This page tracks a search through 11 films that contain oxygen for an electron affinity of 5.28 eV within 0.20 eV, with each candidate calculated separately in VASP 6.6.1 at the LDA level. The geometries were taken from an earlier relaxation with PBE.

For each candidate, the band gap is known from earlier work, and the table below summarises it.

```
candidate      crystal structure                   film  band gap (eV)
ScGaO3(001)                 C2/m                 11.7 Å          2.364
GeSnO4(010)                 Cmmm                  6.6 Å          1.184
LaNbO4(001)               I4_1/a                 11.7 Å          3.789
TiWO5(100)                Pmn2_1                  9.5 Å          1.033
ScAlO3(11-20)                R3c                  5.1 Å          3.753
Na4ZrCO6(100)                 C2                 14.0 Å          2.926
InHO2(100)                Pmn2_1                 11.7 Å          1.381
ZnSnO3(0001)                 R-3                 19.1 Å          1.507
LiNbO3(10-11)                  –  9 Å, O at the surface          3.551
GeO2(110)                 rutile                  9.5 Å          1.143
YTaO4(010)                  P2/c                 16.6 Å          3.981
```

Since earlier results for films that contain oxygen show that those with a larger band gap mostly have a smaller electron affinity, we let the band gap guide which candidate comes next. The first candidate is Na4ZrCO6(100), and its electron affinity comes out as 1.82 eV. Because the result is too low, we choose TiWO5(100) next, whose band gap of 1.033 eV is smaller. Its value is 5.87 eV. The linear estimate from the last two results is a band gap of about 1.309 eV, so we take InHO2(100), whose band gap of 1.381 eV is nearest among those left. It gives 5.32 eV. This crystal therefore fulfils the search, which ends after three runs.